Which of 15 crystals of space group P3m1 has a density of states near the Fermi level of 0.369 states/eV per atom, within 0.010 states/eV per atom? We calculate the density of states near the Fermi level with TPSS in VASP, one candidate at a time. The atomic positions and cell shapes were relaxed with rev-vdW-DF2 first.

The following table gives the known mean atomic mass for each candidate.

```
candidate   mean atomic mass (u)
HfSi3Ge2C2                    54
ReSnTe4                      136
AlBPN                         21
Si3Ge2SnC2                    47
InBPN                         43
PtReSe4                      116
Si3Ge2PbC2                    58
GaGe2SbTe5                   108
Lu2AlAuSe5                   108
VPtSe3S                       86
TaMoTe2Se2                   115
ReSnS4                        72
ZrSi3Ge2C2                    43
NbWSe2S2                      83
VSnSe3S                       73
```

For crystals of space group P3m1, a higher mean atomic mass mostly goes with a higher density of states near the Fermi level, according to earlier results. This helps us decide which candidate to try.

For VSnSe3S, our first candidate, the calculation gives 0.551 states/eV per atom. That is too high, so the next candidate should have a lower mean atomic mass: InBPN, with 43 u. It gives 0.366 states/eV per atom. This lies within the tolerance of the target, so we have found our crystal.